I search 10 crystals of space group Cm that contain sulfur for an effective electron mass of 0.537 mₑ, allowing 0.040 mₑ. One candidate at a time, I compute the effective electron mass with PBE in VASP 6.6.1. From earlier calculations, the candidates have the following band gaps.

```
candidate	band gap (eV)
MgZn3S4	2.3
Na4SiGeS5O	2.2
Cd6Te5S	0.4
Zn2Cd2HgSe3S2	0.4
CdPbSeS	1.3
Mg3Zn3Se5S	1.6
Zr2Si2SO7	2.8
Ag10P2S8I3Cl	1.2
CsKH4SO5	3.8
Mg7HgSe2S6	1.9
```

Earlier results for crystals of space group Cm that contain sulfur show that those with a larger band gap mostly have a larger effective electron mass. I use this to choose the next candidate.

1. I begin with Mg7HgSe2S6 and get an effective electron mass of 0.250 mₑ.
2. The value is too low, so the next candidate is Na4SiGeS5O, with a larger band gap of 2.2 eV. It yields 0.522 mₑ.

With this I have found the crystal for the target of 0.537 mₑ after two runs.